The question was at which biaxial strain in the (110) plane the density of CoCu2 (I4/mmm) reached 9.132 g/cm³, within 0.007 g/cm³. We answered it with vdW-DF-cx calculations in SIESTA. The answer had to come from runs at -1, 0, +1 and +2 %. Those were the only settings allowed.

At 0 %, the first run gave 9.213 g/cm³. We had a value that was too high. The physics was clear: stretching a crystal usually lowers its density. So +2 % came next. Its result was 9.128 g/cm³. The result was close enough to the target of 9.132 g/cm³. The search ended after two runs. By interpolation, exactly 9.132 g/cm³ corresponded to about +1.91 %.